For SiGeSn (Cm), the aim is a maximum zone-centre phonon frequency without LO shift of 345.27 cm⁻¹, within 0.70 cm⁻¹, and the biaxial strain in the (100) plane needed for it is sought through calculations with SevenNet-l3i5 in SevenNet 0.13.0. Runs could be performed at -0.8, 0, +0.8 and +1.6 % and at no other settings.

The search begins at 0 %, which gives 351.15 cm⁻¹. With the result too high and no direction yet known, a second run is made at +0.8 %, giving 347.26 cm⁻¹.

The last step went the right way but not far enough, so the next run is at +1.6 %, further on. It gives 343.66 cm⁻¹. For the neighbouring settings +0.8 % and +1.6 %, the results fall on either side of 345.27 cm⁻¹ and both lie outside the tolerance. +1.6 % is the closer, with 343.66 cm⁻¹. A straight line between the two results meets the target at about +1.24 %.